We search 14 crystals of space group R3m for one whose elastic constant C13 equals 44.92 GPa within 5.00 GPa. Each candidate requires a calculation with PET-OMat-S, carried out in UPET. The mean nearest-neighbour distance of each candidate is known from earlier calculations and is listed in the following table.

\begin{tabular}{lr}
\hline
candidate & mean nearest-neighbour distance (Å) \\
\hline
TiNi2Cu & 2.5332 \\
CuSbS2 & 2.3814 \\
GdYPt2Sn2 & 2.8789 \\
MgAlInO4 & 1.9610 \\
TiNbSiC & 2.2940 \\
In5As4P & 2.6488 \\
CdNiSe2 & 2.4255 \\
Ga4InSb3N2 & 2.2866 \\
NiAgAsCl & 2.4494 \\
MoSiC2 & 1.9312 \\
MgIrSb2 & 2.6129 \\
Cd4Te2SeS & 2.7044 \\
Zr2Ti2VN5 & 2.1694 \\
Zn2AuPdGe2 & 2.5916 \\
\hline
\end{tabular}

The choice is guided by earlier results for crystals of space group R3m, which show that those with a larger mean nearest-neighbour distance mostly have a lower elastic constant C13.

We begin with NiAgAsCl, which gives 54.37 GPa.

This is too high, so a crystal with a larger mean nearest-neighbour distance is chosen next: TiNi2Cu, with a mean nearest-neighbour distance of 2.5332 Å. It gives 101.42 GPa.

The result for TiNi2Cu moved away from the target, against the rule of thumb, so the mean nearest-neighbour distance is not all that counts. The search continues. Since the value lies above the target, Cd4Te2SeS follows, with its larger mean nearest-neighbour distance of 2.7044 Å. It yields 26.56 GPa.

The last two results indicate, by a linear estimate, a mean nearest-neighbour distance of roughly 2.6624 Å. Among those left, In5As4P with 2.6488 Å is nearest, and its result is 26.26 GPa.

For In5As4P, the value moved away from the target, contrary to the rule of thumb. Evidently the mean nearest-neighbour distance does not decide the outcome alone, and the search goes on. Since the value lies below the target, Zn2AuPdGe2 follows, with its smaller mean nearest-neighbour distance of 2.5916 Å. It yields 78.08 GPa.

A linear estimate from the last two results suggests a mean nearest-neighbour distance of about 2.6282 Å. The closest remaining candidate is MgIrSb2, at 2.6129 Å, which yields 45.09 GPa.

This agrees with the target of 44.92 GPa within the tolerance, which identifies the crystal sought after six runs.